To find which of 10 films that contain bismuth reaches an ionisation energy of 5.82 eV to within 0.09 eV, candidates were calculated in turn using PBEsol as implemented in the unnamed plane-wave code. Values of the mean nearest-neighbour distance from earlier calculations are available for all candidates and are given in the table.

| candidate | crystal structure | film | mean nearest-neighbour distance (Å) |
|---|---|---|---|
| K2ZnCdBi2(11-20) | P-6m2 | 4.8 Å | 2.876 |
| In5Bi2P3(100) | I-4m2 | 8.8 Å | 2.611 |
| BaSrBiCl(110) | P4/mmm | 6.6 Å | 3.205 |
| InBiO3(11-20) | R3c | 11.7 Å | 2.132 |
| SrAgBiSe3(010) | P2_1/m | 10.4 Å | 2.724 |
| SrBi2O6(11-20) | P-31m | 11.1 Å | 2.116 |
| LaBiO4(001) | C2/c | 8.3 Å | 2.132 |
| LaBiTe2O(110) | P4/nmm | 8.5 Å | 2.630 |
| Cd2Ge2BiAs3(110) | – | 8 Å, Bi at the surface | 2.503 |
| TlBiTe2(11-20) | R-3m | 4.5 Å | 2.974 |

Among films that contain bismuth, a larger mean nearest-neighbour distance has in earlier results mostly gone with a lower ionisation energy, which served as a guide in choosing the next candidate.

A calculation for BaSrBiCl(110), the first candidate, yields 3.34 eV. Since the value falls short of the target, the next candidate is Cd2Ge2BiAs3(110), whose mean nearest-neighbour distance is smaller at 2.503 Å. Its result is 4.42 eV. The value being too low, the search turns to InBiO3(11-20), which has a smaller mean nearest-neighbour distance (2.132 Å). Its calculated value is 5.91 eV. Its result meets the target of 5.82 eV within the tolerance, which identifies it as the crystal sought.